**Selecting a crystal by density from crystals that contain selenium**

The goal is a density of 7.139 g/cm³, with a tolerance of 0.100 g/cm³. We go through 11 crystals that contain selenium one at a time and calculate the density with PBE in VASP 6.6.1.

The mean atomic mass of each candidate is already known and appears in the table below.

| candidate | structure | mean atomic mass (u) |
|---|---|---|
| CdCu2SnSe4 | I-42m | 84.3 |
| EuTlSeS | R3m | 116.8 |
| MgZn2Se3 | P3m1 | 65.3 |
| TlCu2Se2 | I4/mmm | 97.9 |
| CaSeO4 | F-43m | 30.5 |
| ScBiSb2Te4Se2 | Pm | 116.6 |
| Sn2Pb2SeS3 | R3m | 103.4 |
| Be3HgSeS3 | P3m1 | 50.3 |
| NaAsTeSe | P3m1 | 76.1 |
| AgAuSe | Cmme | 127.9 |
| Na2Bi2SeO3 | Imm2 | 73.9 |

Earlier results for crystals that contain selenium show that those with a higher mean atomic mass mostly have a higher density. This guides the choice of the next candidate.

For the first candidate, Sn2Pb2SeS3, the calculation yields a density of 6.403 g/cm³.

Too low, so we turn to EuTlSeS, whose mean atomic mass of 116.8 u is higher. It gives 6.681 g/cm³.

To bring the result up toward the target, we choose a higher mean atomic mass: AgAuSe with 127.9 u, giving 7.106 g/cm³.

The search therefore ends with this crystal as the one sought.